Target: a minimum direct gap of 1.380 eV ± 0.002 eV for PtSe2 (single layer), by adjusting the biaxial strain in its plane. Calculations: PBE+SOC, VASP 6.6.1. Runs are restricted to -1.5, 0, +1.5 and +3 %, and no other settings can be requested.

At 0 %, the calculation gives 1.377 eV. Too low, but one run alone gives no direction. A second run at +1.5 % gives 1.303 eV. The last step went the wrong way, so the next run is at -1.5 %, on the other side. It gives 1.381 eV. That is close enough to the target of 1.380 eV, and no further runs are needed.